For Sc2AlInN4 (P2/m), we search for the share of In replaced by Ga that yields a band gap of 2.564 eV within 0.020 eV, running HSE06 calculations in VASP. All calculations start from structures that r2SCAN had already relaxed. Only the settings 0, 33.3, 66.7 and 100 % enter the calculations, so the answer must come from among them.

We begin at 100 % and obtain 2.262 eV.

Because the opening run already sits at the end of the range and falls short of the target, the search can only continue in one direction. The next run uses 66.7 % and yields 2.428 eV.

The linear estimate from the last two runs points to about 39 %. We run the nearest available setting, 33.3 %, and obtain 2.534 eV.

The last step goes the right way but not far enough, so the next run moves further, to 0 %, and gives 2.577 eV.

With this result inside the tolerance, the search concludes.

The runs, interpolated, give exactly 2.564 eV at about 10.1 %.